The aim is to find the pressure that brings the lattice parameter c of CuSiO3 (Pmn2_1) to 9.5014 Å, within 0.0020 Å. Each run is a PBE+D3(BJ) calculation in the unnamed code. For reference, the available settings are 0, 0.5, 1, 1.5 and 2 GPa, and no others.

Starting at 0 GPa, the calculation gives 9.5438 Å.

The value so far is too high. Since pressure usually shortens the lattice parameters, the next run moves to 0.5 GPa, which gives 9.5272 Å.

A linear estimate from the last two runs puts the target near 1.28 GPa. The closest setting that can be used is 1.5 GPa, and it gives 9.5072 Å.

From the last two runs, a linear estimate gives roughly 1.79 GPa. The next run is at 2 GPa, the nearest available setting, with a result of 9.5019 Å.

This falls within the tolerance, so the search is complete.